In this exercise, the share of S replaced by Se is varied until the lattice parameter a of ScS (rock salt) lies within 0.0100 Å of 5.2128 Å. The lattice parameter a is calculated with PET-OMAD-S in UPET 0.3.1. The settings that can be run are 0, 25, 50, 75 and 100 %, and nothing in between.

At 50 %, the first run gives 5.2750 Å. Next, to find out which way to move from a value that is too high, we run at 0 %: 5.1449 Å. The last two runs, joined by a straight line, point to about 26 %. At 25 %, the nearest setting available, the result is 5.2125 Å. The target of 5.2128 Å is now met within the tolerance, and the search is complete.